It is to be determined at which pressure the band gap of CaMg3H8 (Immm) is 2.28 eV, with a tolerance of 0.01 eV. PBEsol calculations in VASP are used for this. For this question, results can be obtained at 0, 1.5, 3, 4.5 and 6 GPa only.

A first run was made at 0 GPa, giving 2.49 eV. Since the first run, at an extreme setting, gave a value that was too high, the settings on one side only are left. The next run is made with 1.5 GPa, giving 2.42 eV. According to a straight line through the last two points, the target lies at about 4.5 GPa. A run at the nearest setting, 4.5 GPa, yielded 2.28 eV. The tolerance is met, so the search is ended here.